### Which of the crystals of three elements has the wanted effective hole mass

The question is which of 8 crystals of three elements reaches an effective hole mass of 0.807 mₑ within 0.040 mₑ. Each candidate gets its own revTPSS calculation in VASP. Before these calculations I relaxed the structures with r2SCAN+D3(BJ).

Below is the band gap of each candidate, taken from earlier calculations.

| candidate | structure | band gap (eV) |
|---|---|---|
| Zr2Se3S | Cm | 0.5 |
| GaB5N6 | P-62m | 4.0 |
| Ag2TeO3 | Pma2 | 1.4 |
| Ga2TeSe | P6_3mc | 0.7 |
| Li2TeO3 | Cmm2 | 2.7 |
| MgSn3O4 | P4mm | 1.0 |
| W4Se5S3 | P3m1 | 0.7 |
| AlB5N6 | P-62m | 4.0 |

Earlier results for crystals of three elements show that those with a larger band gap mostly have a larger effective hole mass. I use this to guide the choice.

For GaB5N6, the first candidate, I get 0.907 mₑ.

That is too high, so I take a crystal with a smaller band gap: Li2TeO3, with 2.7 eV. It gives 1.247 mₑ.

The result for Li2TeO3 moved away from the target, against the rule of thumb, so the band gap is not all that counts. I continue the search. To bring the value down I go to a smaller band gap: MgSn3O4 at 1.0 eV gives 0.843 mₑ.

So this is the one, found after three runs.